The question is at which strain along [0001] under uniaxial stress the uniaxial stress of Si3Ge (R3m) comes to -2.1 GPa, within 0.4 GPa. It was answered by calculations with PET-OMat-S using UPET. Calculations can be performed only at the following settings: -2.4, -1.2, +1.2 and +2.4 %.

At +2.4 %, the first calculation yielded 3.7 GPa. The result up to this point was too high. This, together with the fact that more stretching needs more tensile stress, led to +1.2 % being calculated next, and 1.9 GPa was obtained. According to a straight line through the two latest results, the target lies at about -1.5 %. At -1.2 %, the nearest possible setting, -2.0 GPa was obtained. This result is within the tolerance, so the search was concluded.